I wanted to find the biaxial strain in the (010) plane at which Zn3PbTe2Se2 (Cm) had a band gap of 1.517 eV, to within 0.005 eV, and ran HSE06@PBE calculations in GPAW to find it. The structures were not relaxed in these runs, as that had already been done with PBEsol. The calculations could only be run at -2.4, -1.2, 0, +1.2 and +2.4 %.

The starting point was 0 %, and the run there gave 1.469 eV. This was too low. With only one result I could not tell which way to move, so the second run was at +2.4 %, giving 1.519 eV. The result was within the tolerance, which ended the search after two runs. Interpolating between the runs, exactly 1.517 eV would have been reached at about +2.30 %.